### Ti2SnPb3O9 (P4mm): setting the minimum direct gap by biaxial strain in the (001) plane

Our goal here: a minimum direct gap of 2.737 eV for Ti2SnPb3O9 (P4mm), within 0.020 eV, by choosing the right biaxial strain in the (001) plane. All runs are done with r2SCAN in VASP. Structure relaxation was done beforehand, using PBEsol. You can pick from -1.5, -1, -0.5 and 0 %, and no other settings are possible for the runs.

We start at 0 % and get 2.462 eV.

The first run, at the outermost setting, gave a value that is too low. With that, the search can only move in one direction. Next comes -1 %, with a result of 2.741 eV. That falls within the tolerance, so the search is finished.